Calculations with r2SCAN+D3(BJ) in VASP 6.6.1 determine at which share of Sn replaced by Si the band gap of Sn4Se7S (C2) reaches 2.494 eV within 0.100 eV. The calculations use structures previously relaxed with r2SCAN. The accessible settings are limited to 0, 25, 50, 75 and 100 %.

The first run, at 100 %, gives 2.871 eV. With the first run at an end of the range and its value too high, the remaining candidates all lie on one side. 50 % comes next and yields 2.027 eV. From a straight line through the last two results, the target lies at about 78 %. We run at 75 %, the nearest setting available, and obtain 2.272 eV. The target of 2.494 eV falls between the results for 75 % and 100 %, two adjacent settings, and no available setting reaches it within tolerance. The closest run is 75 %, giving 2.272 eV. Straight-line interpolation puts the target at roughly 84 %.